**Crystals that contain vanadium with a desired formation energy**

Among 14 crystals that contain vanadium, we seek one with a formation energy of -0.8505 eV/atom ± 0.0300 eV/atom, computing candidates in turn with rev-vdW-DF2 using VASP.

Each candidate's volume per atom, taken from earlier calculations, is listed in the table.

| candidate | structure | volume per atom (Å³) |
|---|---|---|
| V3MoTe2Se6 | Pm | 21.37 |
| VSnSe3S | P3m1 | 22.50 |
| Zr3VC4 | Pm-3m | 12.03 |
| VS6N2 | R3 | 16.30 |
| Ti3VC4 | Pm-3m | 9.76 |
| VWSe4 | P-6m2 | 20.32 |
| VPtSe2S2 | P-3m1 | 19.37 |
| VMo3Se8 | Imm2 | 20.28 |
| VMoTe2Se2 | P-6m2 | 22.66 |
| VMoS4 | C2/m | 17.35 |
| ZrVMoS6 | P3m1 | 18.75 |
| Hf3VC4 | Pm-3m | 11.63 |
| HfVSeS3 | P3m1 | 20.16 |
| VCrCl2O2 | Pmm2 | 15.97 |

For crystals that contain vanadium, earlier results link a larger volume per atom mostly to a higher formation energy. This guides the selection.

VS6N2 is tried first, with a formation energy of 0.0179 eV/atom. The value is too high. Ti3VC4, with a smaller volume per atom (9.76 Å³), gives -0.8336 eV/atom. This crystal meets the target of -0.8505 eV/atom, ending the search after two runs.